The aim was a density of 5.42 g/cm³ for ZrTiSi2 (Pmmm), within 0.01 g/cm³, by varying the pressure. Calculations used PBEsol in VASP. Only 0, 2, 4, 6 and 8 GPa are available as settings for the runs.

At 0 GPa, the result is 5.12 g/cm³. It is known that pressure raises the density. The result so far was too low, so the next setting was 2 GPa. This gave 5.20 g/cm³.

A straight line through the last two runs reaches the target at about 7.5 GPa. The nearest available setting is 8 GPa, which gives 5.42 g/cm³. This is within the tolerance, and the search ends.